Setting the mean nearest-neighbour distance of Sc3Al3Ga2P8 (Cmm2) by adjustment of biaxial strain in the (001) plane

The objective is a mean nearest-neighbour distance of 2.409 Å for Sc3Al3Ga2P8 (Cmm2), to within 0.001 Å, by adjusting the biaxial strain in the (001) plane. Each run is a PBEsol calculation in VASP 6.6.1. Calculations are available only at the following settings: -1.6, -0.8, 0, +0.8 and +1.6 %.

A first calculation at 0 % yields 2.404 Å.

With the result too low, the next setting is chosen on the side indicated by physics: stretching a crystal usually moves its atoms apart. The run at +0.8 % returns 2.409 Å.

With 2.409 Å at +0.8 %, the result lies within the tolerance, and the search is concluded after two runs.